### A scan over the share of Pb replaced by Si to reach a wanted density for PbO2 (rutile)

The question here is at which share of Pb replaced by Si the density of PbO2 (rutile) reaches 9.6 g/cm³, within 0.3 g/cm³. We answer it with r2SCAN calculations in GPAW. Runs can be done at 0, 25, 50, 75 and 100 %, but not at any setting in between or beyond.

At 50 %, the first result is 7.6 g/cm³. That is too low, and one run does not show which way to go, so a second run is made at 100 %. It gives 4.2 g/cm³. From a straight line through the two latest results, the target should be reached at about 21 %. Running at 25 %, the nearest option, gives 8.7 g/cm³. A straight line through the last two runs reaches the target at about 10 %. The nearest available setting is 0 %, which gives 9.4 g/cm³. This lies within the tolerance, and we stop here after four runs.